Determination of the biaxial strain in the (001) plane that yields a prescribed minimum direct gap in HfSiGe2O8 (Pm)

For HfSiGe2O8 (Pm), the biaxial strain in the (001) plane giving a minimum direct gap of 2.57 eV within 0.01 eV is searched for, using r2SCAN+rVV10 as implemented in the unnamed code. Prior to these calculations, the structures were relaxed with PBEsol. The settings considered here are restricted to -1.6, -0.8, 0, +0.8 and +1.6 %.

At 0 %, a value of 2.49 eV is obtained. As the value lies below the target and one run alone does not indicate the trend, +0.8 % is tried next, giving 2.47 eV.

The change moved the value away from the target. A run on the opposite side, at -0.8 %, yields 2.53 eV. A linear estimate from the last two runs places the target near -1.87 %. The closest setting available is -1.6 %, and it yields 2.56 eV. This lies within the tolerance, and the search was concluded after four runs.